Task: find the pressure at which CO2 (Pbcn) has a band gap of 6.765 eV ± 0.020 eV, using optB88-vdW in VASP. Before the property calculations, each structure was relaxed with HSE06+D3. Only 0, 2, 4 and 8 GPa are available as settings for the runs.

At 0 GPa, the first result is 6.537 eV.

With the starting setting at one end of the range giving too low a value, all remaining candidates lie on one side. Running 4 GPa gives 6.752 eV.

That meets the target 6.765 eV within the tolerance. Search complete after two runs.